Matching a wanted effective hole mass within a set of single layers

Target: an effective hole mass of 2.35 mₑ, with a tolerance of 0.10 mₑ. Candidates: 13 single layers. Each is calculated in turn with LDA in VASP. Structural relaxation was done beforehand, with PBE+D3(BJ). The candidates and their band gap, as found in earlier calculations, are these:

```json
[
  {"candidate": "ZrSnSe3S", "band gap (eV)": 0.68},
  {"candidate": "GaSe", "band gap (eV)": 1.87},
  {"candidate": "W2SeS3", "band gap (eV)": 1.81},
  {"candidate": "InBiSe3", "band gap (eV)": 1.01},
  {"candidate": "GaS", "band gap (eV)": 2.41},
  {"candidate": "CuTe2Cl", "band gap (eV)": 0.86},
  {"candidate": "MgSn3O4", "band gap (eV)": 2.51},
  {"candidate": "InSe", "band gap (eV)": 1.53},
  {"candidate": "W3Se2S4", "band gap (eV)": 1.84},
  {"candidate": "As4Se3S3", "band gap (eV)": 0.79},
  {"candidate": "GaInSeS", "band gap (eV)": 1.20},
  {"candidate": "WMoSe3S", "band gap (eV)": 1.53},
  {"candidate": "As2Se3", "band gap (eV)": 1.36}
]
```

For single layers, earlier results show that the effective hole mass is mostly larger where the band gap is larger. We let this guide the search.

We start with As4Se3S3. Its effective hole mass comes out as 0.40 mₑ. The result is below the target, which points to a crystal with a larger band gap. For W2SeS3, with a band gap of 1.81 eV, the value obtained is 0.44 mₑ. Because the result is too low, MgSn3O4 is calculated next. Its band gap of 2.51 eV is larger, and it yields 2.99 mₑ. Drawing a straight line through the two latest results gives a band gap of about 2.33 eV. We take GaS, at 2.41 eV the closest of those left, and get 2.37 mₑ. The result is close enough to 2.35 mₑ, so we have found the crystal we were after.